Determination of the strain along [111] under uniaxial stress that yields a target uniaxial stress in CaF2 (fluorite)

For CaF2 (fluorite), the strain along [111] under uniaxial stress is sought at which the uniaxial stress comes to -0.93 GPa, with a tolerance of 0.09 GPa. The runs are r2SCAN calculations performed in the unnamed plane-wave code. Within the present scheme, calculations are possible exclusively at -1, -0.5, +0.5 and +1 %.

At +0.5 %, the first calculation yields 0.46 GPa. The current value is too high. It is known that more stretching needs more tensile stress. The search therefore moves to -0.5 %, which yields -0.47 GPa. The straight line through the two most recent results meets the target at roughly -0.99 %. At -1 %, the nearest setting that can be used, the calculation gives -0.96 GPa. Since this is within the tolerance, the search terminates here, having required three runs.